Which of these 11 crystals of space group Pmmm that contain silicon has a Fermi velocity of 4.65 ×10⁵ m/s, within 0.09 ×10⁵ m/s? We find out by calculating one candidate after another with PBEsol in SIESTA.

The mean atomic mass is known for all candidates. Here it is:

| candidate | mean atomic mass (u) |
|---|---|
| TiTaSi2 | 71.25 |
| ZrWSi2 | 82.81 |
| Ti2ZnSi | 47.30 |
| NbPtSi2 | 86.04 |
| ZrTaSi2 | 82.09 |
| HfTaSi2 | 103.90 |
| TiVSi2 | 38.74 |
| HfTiSi2 | 70.63 |
| HfPtSi2 | 107.44 |
| HfCoSi2 | 73.40 |
| ZrTiSi2 | 48.82 |

Earlier results for crystals of space group Pmmm that contain silicon show that those with a higher mean atomic mass mostly have a higher Fermi velocity. That guides the choice here.

Starting with ZrWSi2, we get a Fermi velocity of 5.43 ×10⁵ m/s. Too high, so we go to a lower mean atomic mass: TiTaSi2 (71.25 u), which gives 5.05 ×10⁵ m/s. Since that is too high, we pick a crystal with a lower mean atomic mass, namely HfTiSi2 at 70.63 u. It gives 4.60 ×10⁵ m/s. That matches the target of 4.65 ×10⁵ m/s, so this crystal is the one, found after three runs.